The aim is to find the biaxial strain in the (001) plane at which the volume per atom of MgZn5O6 (Cm) equals 11.852 Å³ to within 0.030 Å³. Calculations were performed with PBE in VASP 6.6.1. Calculations are available only at -3.6, -2.4, -1.2 and 0 %.

At 0 %, the first calculation yields 12.366 Å³. The value obtained so far is too high, and stretching a crystal usually gives it more volume. The search therefore moved to −1.2 %, where the result is 12.207 Å³. The last two results, connected by a straight line, meet the target at about −3.9 %. At −3.6 %, the closest available setting, the result is 11.864 Å³. The result agrees with the target of 11.852 Å³ within the tolerance, so no further runs were made.